At what strain along [1-100] under uniaxial stress does the density of InN (wurtzite) reach 6.589 g/cm³, within 0.008 g/cm³? We answer this with PET-OMat-S calculations in UPET. Pick from -1.5, 0, +1.5 and +3 %. Those are the only settings we can run.

Our first setting is 0 %. It gives 6.649 g/cm³. With the value too high, we look to what we know: stretching a crystal usually lowers its density. This points to +3 %, which gives 6.566 g/cm³. The linear estimate from the last two runs is about +2.2 %. The nearest setting is +1.5 %. There we get 6.606 g/cm³. The settings +1.5 % and +3 % are neighbours, and the target of 6.589 g/cm³ lies between their results. Neither result is within the tolerance, though. The closest is +1.5 %, with 6.606 g/cm³. A straight line between the two results reaches the target at about +2.1 %.